Which biaxial strain in the (0001) plane gives HfSiC2 (P6_3mc) a band gap of 1.34 eV? The tolerance is 0.02 eV. Runs with HSE06@PBE in GPAW settle this. The structures used here come from an earlier relaxation with PBEsol. Each run must use one of the settings -2.25, -1.5, -0.75 and 0 %.

A first calculation at 0 % yields 1.74 eV. The opening run used the extreme setting at one end. Its value lay above the target. The remaining candidates all lie on one side of it. Of these, -0.75 % comes next. It yields 1.60 eV. A straight line through the two latest points reaches the target at roughly -2.14 %. The setting -2.25 % comes closest. The run there gives 1.33 eV. The result matches the target of 1.34 eV within the tolerance. The search stops after three runs.